This section looks for a maximum atomic spin moment of 4.052 μB among 15 crystals that contain sulfur, with a tolerance of 0.100 μB. Calculations use PBE in VASP 6.6.1 and are done one by one. The table below lists the mean nearest-neighbour distance of each candidate from earlier calculations.

```
candidate   structure  mean nearest-neighbour distance (Å)
Fe8Te6SeS        Amm2                               2.4237
CrAl3Cd2S8       R-3m                               2.4496
Mn2SeS           C2/m                               2.5949
BaSrCrBiS6      F-43m                               2.6079
VCrS4          P222_1                               2.1858
MgMnS2           C2/m                               2.5957
MnCdS2           P3m1                               2.4583
MnCoNiS4         Imma                               2.2101
RbMnCuS2        I-4m2                               2.6429
NaSmS2         P4/mmm                               2.7921
TiFeS2          P-3m1                               2.4303
LiCrSeS           R3m                               2.4989
PrTiSO2        P4/mmm                               2.2333
KTiSO            Pmm2                               2.2355
Gd8Se3SO8       P-3m1                               2.4493
```

Earlier results for crystals that contain sulfur show that those with a larger mean nearest-neighbour distance mostly have a larger maximum atomic spin moment. This guides the choice.

The first candidate is CrAl3Cd2S8. Its maximum atomic spin moment comes out at 2.859 μB.

Too low. Next is Mn2SeS, whose mean nearest-neighbour distance is larger at 2.5949 Å. The result is 4.146 μB.

This meets the target of 4.052 μB. The search ends here.